### Matching a required transverse speed of sound within a set of crystals of the Cu3Au type

Search over 13 crystals of the Cu3Au type for a transverse speed of sound of 1.42 km/s, to within 0.08 km/s. Calculations: PET-OMAD-S in UPET, one crystal at a time. Table of mean nearest-neighbour distances for the candidates, taken from earlier calculations:

| candidate | mean nearest-neighbour distance (Å) |
|---|---|
| PdIr3 | 2.71 |
| RhIr3 | 2.70 |
| VZn3 | 2.66 |
| SrPb3 | 3.50 |
| Pd3Pb | 2.86 |
| NaGe3 | 2.98 |
| Al3Rh | 2.72 |
| Ti3Al | 2.83 |
| LuPd3 | 2.84 |
| CaLa3 | 3.70 |
| Cu3Pt | 2.59 |
| InCu3 | 2.68 |
| CuRh3 | 2.64 |

For crystals of the Cu3Au type, a larger mean nearest-neighbour distance has mostly gone with a lower transverse speed of sound in earlier results. This guides the choice here.

Began with Pd3Pb and got 1.96 km/s. Result above target. Next candidate NaGe3, whose mean nearest-neighbour distance of 2.98 Å is larger. It gives 1.93 km/s. That is above the target. Moved to a larger mean nearest-neighbour distance with SrPb3, at 3.50 Å. Result: 1.28 km/s. Nothing found after three runs. The results and the guiding rule place the wanted mean nearest-neighbour distance between 2.98 Å and 3.50 Å. No candidate left untried lies there. Nearest was SrPb3, with 1.28 km/s.